At which biaxial strain in the (0001) plane does the minimum optical phonon frequency of Rh2O3 (R-3c) reach 183.69 cm⁻¹, within 0.50 cm⁻¹? We answer this with calculations using PET-OMat-S in UPET. Only the following settings can be used in a run: 0, +1, +2 and +3 %.

Run 1 is at 0 % and gives 186.63 cm⁻¹. The result of the first run, made at the edge of the range of settings, was above the target. This leaves settings on one side only. Of these, +1 % is run next, with the result 185.16 cm⁻¹.

The linear estimate from the last two runs is about +2.0 %. At +2 %, the nearest available setting, the result is 183.39 cm⁻¹. No further runs are needed, because this value is within the tolerance. In total, the search took three runs.